Calculations with PBE+D3(BJ), performed in Quantum ESPRESSO, are used to locate the biaxial strain in the (001) plane at which InSe (C2/m) has a minimum direct gap of 1.145 eV, within 0.007 eV. Within this study, a crystal can be computed at -1.5, -1, -0.5 and 0 % only.

At 0 %, the starting point, the calculation returns 0.999 eV.

The search began at the very edge of the available settings, and that first result fell short. The next step was therefore -1 %, and it produced 1.104 eV.

The two latest results, joined by a straight line, suggest about -1.39 %. At -1.5 %, the closest available value, the calculation gives 1.145 eV.

The value is acceptably close to 1.145 eV, and no further runs are required.